Locating the biaxial strain in the (0001) plane at which CrAgTeSe (R3m) reaches a target density

The question is which biaxial strain in the (0001) plane brings the density of CrAgTeSe (R3m) to 5.561 g/cm³, within 0.007 g/cm³. Calculations with optB88-vdW in VASP answer it. The available settings are limited to -3, -1.5, 0, +1.5 and +3 %.

First run, at 0 %: 5.500 g/cm³. The last result was too low. Given that stretching a crystal usually lowers its density, -1.5 % is chosen next. It yields 5.546 g/cm³. The step was in the right direction but too small. At -3 %, further along, the result is 5.580 g/cm³. The search stops with no accepted setting. The results for -3 % and -1.5 %, which are neighbouring settings, enclose the target of 5.561 g/cm³, but both miss the tolerance. -1.5 % gives the nearest value, 5.546 g/cm³. A linear estimate places the target near -2.2 %.

All runs described above are listed below in the order performed.

```
strain (%)  density (g/cm³)
0                     5.500
-1.5                  5.546
-3                    5.580
```